# Finding the strain along [100] under uniaxial stress that gives SiPb2 (Imm2) the wanted uniaxial stress

At which strain along [100] under uniaxial stress does the uniaxial stress of SiPb2 (Imm2) come to −0.168 GPa, within 0.040 GPa? We answer this with calculations using PBE in VASP. Only the settings -1.5, -0.75, +0.75 and +1.5 % were available for the calculations.

The search begins at +1.5 %, with a result of 0.350 GPa. The value so far is too high. Since more stretching needs more tensile stress, the next setting should lie on the side that corrects this, so we try −0.75 %, which gives −0.158 GPa. Since the result now agrees with the target within the tolerance, no further runs are needed.